The question is which of 12 crystals of three elements has an elastic constant C33 of 497 GPa, within 9 GPa. We calculate the elastic constant C33 with MACE-MPA-0 in MACE, one candidate at a time. Earlier calculations already give the mean nearest-neighbour distance for every candidate. These values are collected here.

| candidate | structure | mean nearest-neighbour distance (Å) |
|---|---|---|
| NbNiSi | P4_2/mmc | 2.47 |
| LaIn2Sn | P4/mmm | 3.34 |
| MgZn2P2 | P-3m1 | 2.51 |
| AlCo4Ge3 | R3 | 2.37 |
| MnFe2Ni9 | P4/mmm | 2.50 |
| CoAuSn2 | P-3m1 | 2.63 |
| Th2AlAu3 | P-6m2 | 2.91 |
| Mg3SeO6 | R-3 | 1.90 |
| Co5CuAg6 | P3m1 | 2.63 |
| In2CuSn3 | P6_3/mmc | 2.87 |
| Ca2Zn5Ni5 | P-3m1 | 2.56 |
| HfSiO4 | I4_1/amd | 1.72 |

Within crystals of three elements, earlier results link a larger mean nearest-neighbour distance to a lower elastic constant C33 in most cases. This relation shapes the choice of candidates. We started with Th2AlAu3, which gives 97 GPa. The result is below the target, which points to a crystal with a smaller mean nearest-neighbour distance. Next is HfSiO4 (1.72 Å), giving 493 GPa. That matches the target of 497 GPa within the tolerance, and the search ends after two runs.